**Search among tin-doped crystals that contain germanium for a target gap between filled and empty levels**

We searched 9 tin-doped crystals that contain germanium for one with a gap between filled and empty levels of 0.27 eV (within 0.05 eV). Candidates were calculated one after another with r2SCAN in GPAW 26.7.0. Each candidate's distance to the site's neighbours had been calculated earlier. These values are given below.

```
candidate  crystal structure                      defect  mean distance to neighbours (Å)
Si7Ge                  P-43m  Sn-doped, cell of 32 atoms                             2.54
Si4Ge                    R3m  Sn-doped, cell of 30 atoms                             2.54
AlGeP                   P3m1  Sn-doped, cell of 24 atoms                             2.56
SiGe2                  I-4m2  Sn-doped, cell of 30 atoms                             2.58
SiGe9                    I-4  Sn-doped, cell of 40 atoms                             2.59
SiGeO4               P-42_1m  Sn-doped, cell of 24 atoms                             1.99
SiGe                    R-3m  Sn-doped, cell of 32 atoms                             2.55
Mg2Ge           antifluorite  Sn-doped, cell of 24 atoms                             2.84
Si6GeC5                 P31m  Sn-doped, cell of 36 atoms                             2.18
```

The choice followed earlier results for tin-doped crystals that contain germanium, in which a larger distance to the site's neighbours was mostly accompanied by a smaller gap between filled and empty levels.

For Sn-doped Si6GeC5, the first candidate, the result was 1.76 eV.

Too high. The next candidate, Sn-doped Si7Ge, had a larger distance to the site's neighbours of 2.54 Å and came out at 0.56 eV.

Following a straight line through the last two points, we aimed for a distance to the site's neighbours of about 2.63 Å. The nearest remaining crystal, Sn-doped SiGe9 at 2.59 Å, gave 0.48 eV.

The value was above the target. We moved to a larger distance to the site's neighbours and took Sn-doped Mg2Ge (2.84 Å), which gave 0.28 eV.

This was the crystal we were looking for, so the search ended after four runs.